Which pressure gives KNaAl2Ge2 (P4mm) a lattice parameter a of 4.126 Å, within 0.008 Å? Runs with PBEsol in VASP 6.6.1 are used to find it. Runs are available only at 0, 2, 4, 6 and 8 GPa.

At 0 GPa, the first run gives 4.210 Å. So far the result is too high. Because pressure usually shortens the lattice parameters, the search moved to 4 GPa. That run gave 4.121 Å. The target of 4.126 Å is reached within the tolerance. The search ends here after two runs. The runs, interpolated, reach exactly 4.126 Å at about 3.78 GPa.